In this example we want to find the share of In replaced by Ga at which the lattice parameter c of ScIn3O6 (R3) comes to 14.53 Å, within 0.04 Å. We answer this with calculations using PBEsol in VASP. Only 0, 33.3, 66.7 and 100 % are available as settings for the runs, and any answer must be chosen from among them.

At 33.3 %, the starting point of the search, the result is 14.17 Å. So far the result is too low. With only one point we do not know which way the setting should move, so a second run at 0 % follows, giving 14.50 Å. The result lies within the tolerance, which means the search is finished. Reaching 14.53 Å took two runs.